Finding a crystal of chosen ionisation energy among films with (010) faces

The aim is to find, among 10 films with (010) faces, one with an ionisation energy of 4.85 eV, to within 0.10 eV. The ionisation energy is calculated with HSE06@PBE in GPAW, one candidate at a time. Before the calculations, the structures were relaxed using PBEsol.

Below is the band gap of each candidate, taken from earlier calculations.

| candidate | crystal structure | film | band gap (eV) |
|---|---|---|---|
| TaNO(010) | P2_1/c | 5.0 Å | 1.715 |
| Y2AlGaN4(010) | Cm | 5.2 Å | 2.183 |
| NaBiS2(010) | Fdd2 | 8.7 Å | 1.325 |
| MgCd3S4(010) | P2_1/m | 7.6 Å | 1.453 |
| Ge2PNO(010) | Cc | 9.3 Å | 2.132 |
| Si2GeN4(010) | P2_1/m | 4.5 Å | 1.914 |
| SiO2(010) | Cc | 13.1 Å | 3.568 |
| Si2Ge3Sn(010) | Imm2 | 12.1 Å, H-capped | 1.167 |
| ZnCd2Te3(010) | Imm2 | 20.2 Å | 1.902 |
| PbCO3(010) | – | 8 Å, O at the surface | 5.123 |

For films with (010) faces, earlier data link a larger band gap to a higher ionisation energy in most cases, and this steers the selection.

Starting with MgCd3S4(010), the calculated ionisation energy is 5.81 eV. As the value is above the target, Si2Ge3Sn(010) is chosen next for its smaller band gap of 1.167 eV. It yields 4.47 eV. The straight line through the two latest results meets the target at a band gap near 1.248 eV. The next candidate, NaBiS2(010) (1.325 eV), returns 5.03 eV. Search closed without a match. On the results so far and the rule guiding the search, the wanted crystal should have a band gap between 1.167 eV and 1.325 eV, but none of the untried candidates falls within that range. The nearest result was that of NaBiS2(010), at 5.03 eV.